## Finding the thickness of a film with (100) faces that gives HfSi2 (Cmcm) a chosen density of states near the Fermi level

At which thickness of a film with (100) faces does the density of states near the Fermi level of HfSi2 (Cmcm) reach 0.65 states/eV per atom, to within 0.02 states/eV per atom? We answer this with PBEsol calculations in GPAW 26.7.0. We can run the calculations at 3.7, 5.5, 7.3 and 9.1 Å, and at no other settings.

Starting at 3.7 Å, we get 0.80 states/eV per atom. An extreme setting was used first, and the result was too high. The remaining candidates all lie on one side of it. Next is 7.3 Å, with a result of 0.65 states/eV per atom. This is within the tolerance, so the search ends here.